For GaIn3Se4 (P3m1), the strain along [1-100] under uniaxial stress was sought at which the band gap equals 0.87 eV, within 0.02 eV. The answer was obtained from HSE06@PBE calculations in GPAW 26.7.0. Before these calculations, the structures were relaxed with PBE+D3(BJ). Runs can only be carried out at the following settings: -2.4, -1.2, 0, +1.2 and +2.4 %.

The search was started at 0 %, where 0.95 eV was obtained. Too high a value was obtained, and one run does not show which way to go. A second run at -1.2 % gave 1.04 eV.

From a straight line through the last two runs, the target is expected at about +1.1 %. The closest available setting is +1.2 %, and it gave 0.86 eV. With this result the target of 0.87 eV is reached within the tolerance, and the search was ended after three runs.